Question: at which biaxial strain in the (0001) plane does the mean nearest-neighbour distance of Si4SnC5 (R3m) reach 1.900 Å, within 0.001 Å? Calculations with PET-OMAD-S+D3(BJ) in UPET answer it. The accessible settings are limited to -1.5, 0, +1.5 and +3 %.

The first run, at 0 %, gives 1.894 Å.

+1.5 % is chosen next, because the value is too low and stretching a crystal usually moves its atoms apart. It gives 1.900 Å.

The target 1.900 Å is met within the tolerance, and the search ends.